We seek the share of Pt replaced by Pd at which the band gap of PtS (P4_2/mmc) reaches 0.357 eV within 0.030 eV, using calculations with r2SCAN in VASP 6.6.1. Computations were restricted to 0, 25, 50 and 100 %.

The first run, at 50 %, gives 0.161 eV. Too low, but with one run the direction is unknown. A second run at 0 % gives 0.694 eV. A straight line through the last two runs reaches the target at about 32 %. The nearest available setting, 25 %, gives 0.372 eV. This meets the target within tolerance, which ends the search.